# Picking a candidate from crystals that contain zirconium by mean nearest-neighbour distance

Which of these 15 crystals that contain zirconium has a mean nearest-neighbour distance of 1.842 Å, to within 0.030 Å? We find out by calculating candidates one after another with PBEsol in CP2K 2026.2.

For reference, the known values of mean atomic mass are:

| candidate | mean atomic mass (u) |
|---|---|
| ZrHf3O8 (Cm) | 62.9 |
| CaZrTiPbO6 (F-43m) | 48.2 |
| ZrGeO3 (Amm2) | 42.4 |
| Zr3TiSe8 (I-42m) | 79.4 |
| ZrSe2 (P2_1/c) | 83.1 |
| ZrHfTi2O8 (I-4) | 41.1 |
| Zr3CoRuWSi3 (Pm) | 78.0 |
| Zr2Hf2C3N (R3m) | 73.7 |
| ZrHfN2 (P-6m2) | 74.4 |
| ZrTiRe4 (P6_3mc) | 147.3 |
| ZrCu2Hg (Heusler) | 104.7 |
| ZrHf3N4 (Pm-3m) | 85.3 |
| ZrGeO4 (I4_1/a) | 38.0 |
| ZrHf2N2 (R3m) | 95.2 |
| ZrHf2TaO8 (Pmm2) | 63.1 |

The choice is guided by earlier results for crystals that contain zirconium, where a higher mean atomic mass usually came with a larger mean nearest-neighbour distance.

The first candidate is ZrHf2TaO8, and its mean nearest-neighbour distance comes out at 2.054 Å. Above target, so on to ZrGeO3, where the mean atomic mass is lower (42.4 u). It gives 1.969 Å. Since the value is too high, we try ZrGeO4, which has a lower mean atomic mass of 38.0 u. Result: 1.856 Å. The search is done, since this crystal is the match. Total: three runs.